Matching a target density among crystals that contain oxygen

The question was which of 12 crystals that contain oxygen had a density of 9.91 g/cm³, within 0.20 g/cm³. The density was calculated for one candidate at a time with PBE in VASP 6.6.1.

For all candidates, the mean atomic mass was known beforehand:

<table>
<tr><th>candidate</th><th>structure</th><th>mean atomic mass (u)</th></tr>
<tr><td>NaLi3Ta2Nb2O12</td><td>Cm</td><td>39</td></tr>
<tr><td>Ba2WTeO8</td><td>I-4</td><td>60</td></tr>
<tr><td>Ba2TaBiO6</td><td>Amm2</td><td>76</td></tr>
<tr><td>CaZrHfPbO6</td><td>F-43m</td><td>61</td></tr>
<tr><td>MgMnO2</td><td>P3m1</td><td>28</td></tr>
<tr><td>HfSnO4</td><td>P-4m2</td><td>60</td></tr>
<tr><td>MnGeO3</td><td>R3c</td><td>35</td></tr>
<tr><td>TiSiO4</td><td>Fmmm</td><td>23</td></tr>
<tr><td>Ir2RuWO8</td><td>Pmmm</td><td>66</td></tr>
<tr><td>NaPd2O3</td><td>R-3m</td><td>47</td></tr>
<tr><td>ScTaPb2O6</td><td>Fm-3m</td><td>74</td></tr>
<tr><td>LiSn2SbO6</td><td>R3</td><td>46</td></tr>
</table>

The search was guided by a trend seen earlier for crystals that contain oxygen: where the mean atomic mass was higher, the density was mostly higher as well.

1. The first candidate was MnGeO3, whose density came out as 5.63 g/cm³.
2. To raise the value, Ir2RuWO8 was calculated next, its mean atomic mass being 66 u and thus higher. The result was 9.96 g/cm³.

The crystal therefore met the requirement, and the search stopped here.